The aim was to find the strain along [010] under uniaxial stress at which the density of TiNbSi2Ge2 (F222) reached 6.470 g/cm³, within 0.010 g/cm³. This was answered with PBEsol calculations in VASP. Runs were possible only at the following settings: -2, -1, 0, +1 and +2 %.

The first run, at 0 %, gave 6.365 g/cm³. With the value so far too low, the search moved to the side indicated by the physics, because stretching a crystal usually lowers its density. The run at -1 % gave 6.417 g/cm³. From the last two runs, a linear estimate pointed to about -2.0 %. At -2 %, the nearest setting available, the result was 6.470 g/cm³. With this the target was reached within the tolerance. The search took three runs in total.